## Locating a prescribed density within crystals of space group P6_422

The aim is to find, among 10 crystals of space group P6_422, one with a density of 8.4 g/cm³, within 0.2 g/cm³. Candidates are calculated one after the other with PET-OMat-S in UPET. The mean atomic mass of every candidate is already known and is listed below.

```
candidate  mean atomic mass (u)
HgTe                     164.09
VSn2                      96.12
CrSi2                     36.06
NbSi2                     49.69
GeO2                      34.88
HfSi2                     78.22
SiO2                      20.03
SnO2                      50.24
CO2                       14.67
TiO2                      26.62
```

Previous results on crystals of space group P6_422 indicate that the density is mostly higher when the mean atomic mass is higher. This trend directs the search.

For VSn2, the first candidate, the density is 8.1 g/cm³.

The result falls short of the target. Next comes HgTe, whose mean atomic mass is higher at 164.09 u. Result: 8.3 g/cm³.

The search ends with this crystal.